### Finding the pressure that gives TiAl (P4/mmm) a chosen Fermi velocity

At which pressure does the Fermi velocity of TiAl (P4/mmm) come to 3.81 ×10⁵ m/s, within 0.01 ×10⁵ m/s? This is answered with vdW-DF-cx in VASP 6.6.1. Runs are available only at 0, 5, 10, 15 and 20 GPa.

A first run is made at 10 GPa. The result is 3.87 ×10⁵ m/s.
This is too high. One run does not show which way to go. So a second run is made at 0 GPa. It gives 3.73 ×10⁵ m/s.
By a linear estimate from the last two runs, the target lies at about 5.7 GPa. The next run is at 5 GPa, the closest setting. It gives 3.80 ×10⁵ m/s.
This meets the target of 3.81 ×10⁵ m/s within the tolerance. The search is complete.